A search for a set volume per atom across crystals that contain titanium

Goal: pick, from 15 crystals that contain titanium, a crystal with a volume per atom of 15.90 Å³ within 0.20 Å³. The volume per atom comes from SevenNet-l3i5 runs in SevenNet 0.13.0, one candidate at a time.

The table below lists the known mean atomic mass of each candidate.

| candidate | structure | mean atomic mass (u) |
|---|---|---|
| TiCo4Mo | P-6m2 | 63.26 |
| Sc2TiBiO6 | R3 | 44.28 |
| Mg2TiSiO6 | Cm | 22.06 |
| TiSiO4 | Pmn2_1 | 23.32 |
| TiGa3 | I4/mmm | 64.26 |
| HfTi4Nb5Si6 | Amm2 | 62.69 |
| Sr2ZrTiO6 | I4/m | 41.03 |
| ScTiC2 | R-3m | 29.21 |
| TiCo | WC type | 53.40 |
| Zr2HfTiN2 | Pm | 72.80 |
| Ti2NiPtSi4 | Pm | 57.73 |
| TiTaNbSi6 | P2 | 54.47 |
| TiWSi2Ge2 | C2 | 72.19 |
| Hf2TiPb3O9 | P4/mmm | 78.03 |
| HfTi3VN5 | R3m | 44.31 |

The choice draws on earlier results for crystals that contain titanium: where the mean atomic mass is higher, the volume per atom is mostly larger as well. We start with Mg2TiSiO6, which gives 11.28 Å³. Below target. Next comes HfTi4Nb5Si6, with a higher mean atomic mass (62.69 u), and the result is 15.91 Å³. That result matches the target within the tolerance, and this crystal is the one the search looks for.